Matching a required maximum instantaneous d-shell moment within a set of crystals of space group P4/mmm

The task was to find which of 15 crystals of space group P4/mmm has a maximum instantaneous d-shell moment of 3.728 μB, within 0.100 μB. The maximum instantaneous d-shell moment was calculated for one candidate at a time with PBEsol+DMFT in w2dynamics 1.1.5 on the bands of Quantum ESPRESSO 7.5. Structural relaxation had been done separately, with r2SCAN. The calculations assume a paramagnet at 600 K.

Previously calculated maximum lasting d-shell moments of the candidates are listed below.

```
candidate   max. lasting moment of a d shell (μB)
Mn2Co4PbSb                                  3.645
Mn4Al5Ni                                    2.543
Mn4Ga5Ni                                    2.814
FeNi2Pt                                     2.699
RuSi2                                       0.050
TiAl5Co                                     0.150
AlCo5Si4                                    0.283
MgZr2Ti                                     0.083
InAu2Pd                                     0.013
MnAlCo2                                     3.275
Mn4In5Ni                                    3.595
VGa                                         0.263
Pt3Rh                                       0.267
SrFeO2                                      3.799
NbIr                                        0.103
```

Earlier results for crystals of space group P4/mmm showed that those with a larger maximum lasting d-shell moment mostly had a larger maximum instantaneous d-shell moment. This trend was used to choose the next candidate.

The search started with Mn4Ga5Ni, which gave 3.154 μB.

Since the value fell short of the target, Mn2Co4PbSb was chosen for its larger maximum lasting d-shell moment of 3.645 μB. The result was 3.773 μB.

The target of 3.728 μB was met by Mn2Co4PbSb, at 3.773 μB, after two runs.